This entry searches 14 crystals that contain sulfur for one whose band gap is 4.1 eV to within 0.1 eV. Candidates are calculated one after another with DD-RSH-CAM, using VASP 6.6.1. The crystal structures used here had been relaxed beforehand with r2SCAN.

Already known for all of them, the mean atomic mass is shown in the following table.

| candidate | structure | mean atomic mass (u) |
|---|---|---|
| AgGaS2 | R3m | 60 |
| GaInTeS2 | Cc | 75 |
| Li2CuPS4 | I-4 | 30 |
| In2TeS2 | I4_1md | 84 |
| Zn3CdSeS3 | P3m1 | 60 |
| MgS | R3m | 28 |
| La2HS2F | P-6m2 | 60 |
| Zn3CdS4 | P-43m | 55 |
| InPSe2S2 | C2 | 61 |
| GaPSe2S2 | C2 | 54 |
| Ca2SeS | R-3m | 48 |
| Sr2CaS3 | P-3m1 | 52 |
| AlGaAu2S4 | I-4 | 77 |
| AgGaS2 | P3m1 | 60 |

The choice is guided by earlier results for crystals that contain sulfur, in which the band gap mostly falls as the mean atomic mass rises. The search opens with AgGaS2 (P3m1), for which the result is 2.0 eV. That is too low, so a crystal with a lower mean atomic mass is chosen next: Li2CuPS4, whose mean atomic mass is 30 u. It gives 4.2 eV. This result lies within the tolerance, and the crystal is the one sought.